There are 12 films that contain tin to choose from. The target is a surface energy of 0.716 J/m², with a tolerance of 0.030 J/m². The candidates are calculated one after another with MACE-MPA-0 in MACE. The next table shows one value per candidate. It is the mean nearest-neighbour distance, taken from earlier calculations.

| candidate | crystal structure | film | mean nearest-neighbour distance (Å) |
|---|---|---|---|
| TiSnO4(100) | I-4m2 | 5.8 Å | 1.9420 |
| CaSn(010) | Cmcm | 22.9 Å | 3.1307 |
| SnAs(001) | rock salt | 17.1 Å | 2.8184 |
| AgSnBi(11-20) | R-3m | 9.0 Å | 2.8854 |
| GeSnO4(100) | I-4m2 | 3.9 Å | 1.8806 |
| AlAuSn2(11-20) | P-3m1 | 4.5 Å | 2.7182 |
| SnPb4Te3S2(11-20) | R-3m | 4.4 Å | 2.8766 |
| Ge2SnTeSe2(11-20) | P3m1 | 6.2 Å | 2.6139 |
| Ni3Sn4(001) | C2/m | 15.3 Å | 2.5895 |
| AuSn4(001) | Ccce | 6.7 Å | 2.7746 |
| GeSnSb2(11-20) | R3m | 9.7 Å | 2.7529 |
| HfSnO4(010) | Cmmm | 13.8 Å | 2.0383 |

Among films that contain tin, a larger mean nearest-neighbour distance mostly goes with a lower surface energy. This is known from earlier results. It helps us choose the next candidate. For the first run, I chose SnPb4Te3S2(11-20). Its calculated surface energy is 0.112 J/m². The value lies below the target. A crystal with a smaller mean nearest-neighbour distance is therefore next. This is TiSnO4(100), at 1.9420 Å. The result is 0.698 J/m². The result lies within the tolerance. This crystal is the answer, found after two runs.